Using SevenNet-l3i5 in SevenNet, I searched 10 crystals with the half-Heusler structure for a density of 9.30 g/cm³, within 0.10 g/cm³, one calculation at a time. The table gives the mean atomic mass of each candidate, which I knew beforehand:

```json
[
  {"candidate": "NiPtSi", "mean atomic mass (u)": 94},
  {"candidate": "AlCoNi", "mean atomic mass (u)": 48},
  {"candidate": "MgPtSb", "mean atomic mass (u)": 114},
  {"candidate": "VNiSb", "mean atomic mass (u)": 77},
  {"candidate": "ScCoTe", "mean atomic mass (u)": 77},
  {"candidate": "NiPdSi", "mean atomic mass (u)": 64},
  {"candidate": "YOF", "mean atomic mass (u)": 41},
  {"candidate": "YNiBi", "mean atomic mass (u)": 119},
  {"candidate": "MnPtSi", "mean atomic mass (u)": 93},
  {"candidate": "CePdBi", "mean atomic mass (u)": 152}
]
```

Among crystals with the half-Heusler structure, earlier results suggest that a higher mean atomic mass mostly goes with a higher density. That gave me a way to choose.

I started with VNiSb, which gives 7.47 g/cm³. That is too low, so next comes a crystal with a higher mean atomic mass: MgPtSb, with 114 u. It gives 8.82 g/cm³. A straight line through the last two results puts the target at a mean atomic mass of about 127 u. Of the remaining candidates, YNiBi comes nearest (119 u), and it gives 8.64 g/cm³. With YNiBi, the value went the wrong way despite the rule of thumb. Clearly the mean atomic mass is not the whole story, and the search continues. Since the value is too low, I chose CePdBi, with a mean atomic mass of 152 u, which is higher. The result is 9.32 g/cm³. So this is the crystal the search was meant to find.